Candidates are drawn from 13 crystals that contain magnesium, and for each in turn the formation energy is calculated with LAK in VASP. The aim is a value of −0.78 eV/atom, within 0.09 eV/atom. The table below lists the mean nearest-neighbour distance for each candidate, taken from earlier calculations.

| candidate | mean nearest-neighbour distance (Å) |
|---|---|
| Mg2TeS (Cm) | 2.56 |
| Mg6Te5Se (C2/m) | 2.88 |
| LiMgN (half-Heusler) | 2.15 |
| Mg2TiGeO6 (R3) | 1.92 |
| Mg3Pd (Cu3Au type) | 2.97 |
| Mg3ZnS4 (P4/mmm) | 2.58 |
| MgAu2 (I4/mmm) | 2.85 |
| MgSnB2O6 (R-3) | 1.52 |
| Mg3As2 (P-3m1) | 2.67 |
| Mg3ZnO4 (P4/mmm) | 2.10 |
| Mg2CdPb (F-43m) | 3.23 |
| MgBe2P2 (P-3m1) | 2.30 |
| BaMgGa (P4/nmm) | 3.13 |

Earlier results for crystals that contain magnesium show that those with a larger mean nearest-neighbour distance mostly have a higher formation energy. This guides the choice of candidate.

Mg3ZnS4 is taken first. Its formation energy is −1.41 eV/atom. The result falls short of the target. The next candidate is therefore Mg6Te5Se, whose mean nearest-neighbour distance is larger at 2.88 Å, and it yields −0.85 eV/atom. The result falls within the tolerance of the target, so this is the crystal being sought.